To find which of 14 crystals that contain cadmium has a formation energy of -2.33 eV/atom within 0.08 eV/atom, we run PBE calculations in SIESTA 5.4.2, one candidate at a time. Earlier calculations give the mean nearest-neighbour distance of each candidate, as listed below.

| candidate | mean nearest-neighbour distance (Å) |
|---|---|
| CdF2 (fluorite) | 2.38 |
| Ba3CdP2O (P4/mmm) | 2.59 |
| MnCdTe2 (R-3m) | 2.93 |
| CdAg2Sn (P3m1) | 2.97 |
| CdHg3Se2S2 (P3m1) | 2.61 |
| MgCdO2 (R-3m) | 2.23 |
| Mg6Zn3CdO10 (Pm) | 2.14 |
| ZnCd4Te3S2 (R3m) | 2.66 |
| Cd2SbBr (R-3m) | 2.99 |
| BaCaCd2O4 (P4/mmm) | 2.34 |
| MgZn4CdO6 (P2/m) | 2.16 |
| Mg5Cd3S8 (P3m1) | 2.50 |
| Mg3CdO4 (Pm-3m) | 2.23 |
| Rb2Cd8As3P3 (P2/m) | 2.77 |

For crystals that contain cadmium, a larger mean nearest-neighbour distance has mostly gone along with a higher formation energy in earlier results. That trend guides which candidate to try.

Our first calculation, for CdAg2Sn, yields 0.06 eV/atom.

The last result is too high, which points to a crystal with a smaller mean nearest-neighbour distance. For MgZn4CdO6, with 2.16 Å, we get -1.57 eV/atom.

Since the result is above the target, the next candidate should have a smaller mean nearest-neighbour distance. We pick Mg6Zn3CdO10 (2.14 Å), which gives -2.28 eV/atom.

So this crystal is the one sought, found in three runs.